Which of the crystals of space group Cm has the wanted maximum zone-centre phonon frequency without LO shift?

Here the question is which of 12 crystals of space group Cm reaches a maximum zone-centre phonon frequency without LO shift of 620 cm⁻¹, within 20 cm⁻¹. The candidates are calculated with PET-OMAD-S in UPET, one at a time.

The table below lists the mean nearest-neighbour distance of each candidate, taken from earlier calculations.

| candidate | mean nearest-neighbour distance (Å) |
|---|---|
| ScGa4InN6 | 1.97 |
| AlIn4P5 | 2.47 |
| Sc2Al3Ga2N7 | 2.03 |
| Zr2Hf3C2N3 | 2.26 |
| AlGa4As2P3 | 2.38 |
| Ge3SnS4 | 2.43 |
| W2MoSi4Ge2 | 2.60 |
| HfCu | 2.60 |
| MgHgS2 | 2.48 |
| WMo2N3 | 2.15 |
| Sc3SbTe5Se | 2.82 |
| Zn5Te3Se2 | 2.50 |

Earlier results for crystals of space group Cm show that those with a larger mean nearest-neighbour distance mostly have a lower maximum zone-centre phonon frequency without LO shift, and this guides the choice of candidates. For the first candidate, MgHgS2, the maximum zone-centre phonon frequency without LO shift is 347 cm⁻¹. That is too low, so the next candidate should have a smaller mean nearest-neighbour distance: WMo2N3, at 2.15 Å. It gives 632 cm⁻¹. This matches the target within the tolerance, so this crystal is the one we were looking for.